**Adjusting biaxial strain in its plane to reach a target minimum direct gap in GeS (single layer)**

For GeS (single layer), the biaxial strain in its plane is varied until the minimum direct gap comes to 1.903 eV within 0.006 eV, with each run calculated by PBEsol in FLEUR. The crystal structures used here had been relaxed beforehand with PBE. For now, the runs are limited to the settings -0.5, 0, +0.5 and +1 %.

A first run at +1 % comes out at 1.941 eV. Starting from an end setting gave a result that is too high. The search therefore proceeds in the one direction left open, to +0.5 %, where the result is 1.903 eV. Here the result falls within the tolerance around the target 1.903 eV, and the search ends.